Question: which of 10 point defects in crystals that contain ruthenium has a substitution energy of 0.382 eV, within 0.080 eV? The substitution energy is calculated with PBEsol in VASP 6.6.1, one candidate at a time.

The change in volume per atom of each candidate is known from earlier calculations and listed below.

```json
[
  {"candidate": "AlRu", "crystal structure": "CsCl type", "defect": "Si-doped, cell of 32 atoms", "change in volume (%)": -0.541},
  {"candidate": "TiNbAl2Ru4", "crystal structure": "P4/mmm", "defect": "Zn-doped, cell of 32 atoms", "change in volume (%)": -0.028},
  {"candidate": "Al4NiRu", "crystal structure": "R-3m", "defect": "Cu-doped, cell of 24 atoms", "change in volume (%)": -0.474},
  {"candidate": "Ru4Si3Ge", "crystal structure": "R3", "defect": "In-doped, cell of 32 atoms", "change in volume (%)": 1.415},
  {"candidate": "RuO2", "crystal structure": "P4_2/mnm", "defect": "P-doped, cell of 24 atoms", "change in volume (%)": 4.322},
  {"candidate": "Ti2TaNbRu4", "crystal structure": "R-3m", "defect": "W-doped, cell of 32 atoms", "change in volume (%)": -0.286},
  {"candidate": "NbRu2Mo", "crystal structure": "P4/mmm", "defect": "V-doped, cell of 32 atoms", "change in volume (%)": -0.905},
  {"candidate": "RuB2", "crystal structure": "Pmmn", "defect": "C-doped, cell of 24 atoms", "change in volume (%)": -0.431},
  {"candidate": "Co2NiRuSi8", "crystal structure": "P4/mmm", "defect": "Au-doped, cell of 24 atoms", "change in volume (%)": 4.297},
  {"candidate": "RuSb2", "crystal structure": "Pnnm", "defect": "Co-doped, cell of 24 atoms", "change in volume (%)": -0.637}
]
```

Earlier results for point defects in crystals that contain ruthenium show that those with a larger change in volume per atom mostly have a higher substitution energy. This guides the choice.

The first candidate is Zn-doped TiNbAl2Ru4. Its substitution energy comes out as 1.736 eV. Too high, so next a crystal with a smaller change in volume per atom: V-doped NbRu2Mo, at -0.905 %. It gives 0.017 eV. A linear estimate puts the target at a change in volume per atom of about -0.719 %. Co-doped RuSb2, at -0.637 %, is the nearest remaining candidate and gives 0.331 eV. This crystal meets the target 0.382 eV, and the search ends.